Search over biaxial strain in its plane for In2SeS (single layer). Goal: maximum zone-centre phonon frequency without LO shift 274.17 cm⁻¹ ± 1.00 cm⁻¹. Each run uses PBEsol in VASP 6.6.1. The available settings are limited to -1.2, 0, +1.2 and +2.4 %.

Starting at −1.2 %, the calculation gives 281.38 cm⁻¹.

Run one sat at the edge of the available settings and came out too high. With one side left to search, +1.2 % is next. Result: 265.70 cm⁻¹.

From a straight line through the two latest results, the target is expected near −0.1 %. At 0 %, the nearest setting available, the result is 273.93 cm⁻¹.

The target is 274.17 cm⁻¹, and this result is within tolerance. The search ends after three runs.